Films that contain selenium with a specified ionisation energy

Which of the 13 films that contain selenium has an ionisation energy of 5.80 eV, to within 0.03 eV? Calculations with PBEsol in VASP answer this, taking one candidate at a time. The table lists the band gap of each candidate as obtained in earlier calculations.

| candidate | crystal structure | film | band gap (eV) |
|---|---|---|---|
| Hg5TeSe4(100) | I-4m2 | 4.4 Å | 0.98 |
| Zn4CdSe5(11-20) | R3m | 4.0 Å | 2.26 |
| Cd3TeSeS(11-20) | P3m1 | 6.5 Å | 1.53 |
| Pb4TeSe2S(110) | P4mm | 9.2 Å | 0.47 |
| BiSbSe3(100) | Pnma | 5.8 Å | 0.86 |
| MnHgSeS(11-20) | P3m1 | 4.1 Å | 0.53 |
| ZnHgSe2(11-20) | R3m | 8.3 Å | 1.07 |
| ZnHg3Te2Se2(010) | Cm | 10.9 Å | 0.55 |
| Ga2Se3(010) | – | 12 Å, Se at the surface | 1.25 |
| AlAgSe2(110) | I-42d | 4.2 Å | 2.55 |
| Zn4CdTe2Se3(11-20) | R3m | 4.2 Å | 2.32 |
| ZnSe(10-10) | wurtzite | 3.4 Å | 2.28 |
| ZnCdSeS(010) | Pmc2_1 | 14.1 Å | 1.38 |

In earlier results for films that contain selenium, the ionisation energy mostly rises with the band gap: a larger band gap goes with a higher ionisation energy. The candidates are chosen accordingly.

The first run, on Ga2Se3(010), yields 5.39 eV.

The result falls short of the target. The next candidate has a larger band gap: Zn4CdSe5(11-20) (2.26 eV), giving 5.80 eV.

With this result the crystal matches the target of 5.80 eV within the tolerance, and the search stops.